A band gap of 0.567 eV, to within 0.030 eV, is wanted from among 10 crystals that contain nitrogen. The band gap is worked out in GPAW 26.7.0 with LDA, one crystal at a time. The structures had been relaxed beforehand with r2SCAN.

The mean atomic mass of each candidate is already known and is listed below.

```
candidate          mean atomic mass (u)
Ta3WN4 (Imm2)                     97.84
ScAl2InN4 (P2/m)                  33.72
AlGa2InAs2N2 (Cm)                 57.39
CdGe2SnN4 (Cm)                    54.05
Zr3HfC2N2 (Cmmm)                  63.02
YGaIn4N6 (P3)                     58.50
Al4PN3 (Pm)                       22.62
MgCN2 (R-3m)                      16.08
Sc3AlInN5 (Imm2)                  34.67
Sc6AlGaN8 (C2)                    29.91
```

Among crystals that contain nitrogen, a higher mean atomic mass has mostly gone with a smaller band gap in earlier results. The search uses this as a guide, within crystals that contain nitrogen.

Starting with AlGa2InAs2N2, the result is 0.000 eV.

Too low. The next candidate should have a lower mean atomic mass, so Sc6AlGaN8 (29.91 u) is tried. It gives 0.394 eV.

Linear estimate from the last two results: a mean atomic mass of about 17.84 u. The closest remaining candidate is MgCN2, at 16.08 u. It gives 0.568 eV.

Having found the crystal that meets the target, the search stops after three runs.